At what shear strain between [110] and [001] is the mean nearest-neighbour distance of BeTe (zinc blende) equal to 2.4308 Å, within 0.0020 Å? r2SCANh calculations in VASP 6.6.1 give the answer. The available settings are 0, +2.25, +4.5 and +6.75 %, and no others can be run.

The search starts at 0 %, with a result of 2.4461 Å.

Starting at the extreme setting left a value that is too high. Every remaining setting lies on one side. The next run uses +2.25 % and gives 2.4322 Å.

Close enough to the target. Search finished after two runs.